Which of 14 crystals that contain cadmium has a minimum direct gap of 2.0 eV, within 0.1 eV? We calculate the minimum direct gap one candidate at a time with LDA (VWN) in FLEUR. All structures had previously been relaxed with r2SCAN, a different method from the one used for the properties.

Each candidate's mean atomic mass, already known, appears in the table below.

| candidate | structure | mean atomic mass (u) |
|---|---|---|
| CdSe | P4_2/mnm | 95.69 |
| MgCdO2 | Pmmn | 42.18 |
| CdS | wurtzite | 72.23 |
| Cd2HgS3 | I-4m2 | 86.93 |
| Zn2Cd2SeS3 | P3m1 | 66.34 |
| MgCdO2 | P4/mmm | 42.18 |
| CdPbSe2 | P3m1 | 119.39 |
| CdCl2 | Pbcn | 61.10 |
| Zn3Cd3Se2S4 | P3m1 | 68.30 |
| RbCdP | P4/nmm | 76.28 |
| Mg2ZnCdSeS3 | Cm | 50.19 |
| Cd4Se3S | P-43m | 89.83 |
| LaCdPO | R-3m | 74.57 |
| AlTlCdTe4 | I-4 | 122.02 |

Since earlier results for crystals that contain cadmium show a higher mean atomic mass mostly accompanying a smaller minimum direct gap, the search among them relied on this tendency. The first candidate is Zn2Cd2SeS3, whose minimum direct gap comes out as 0.9 eV. This is too low, so a crystal with a lower mean atomic mass comes next: MgCdO2 (P4/mmm), whose mean atomic mass is 42.18 u. It gives 2.0 eV. The search thus ends with this crystal as the one that was sought.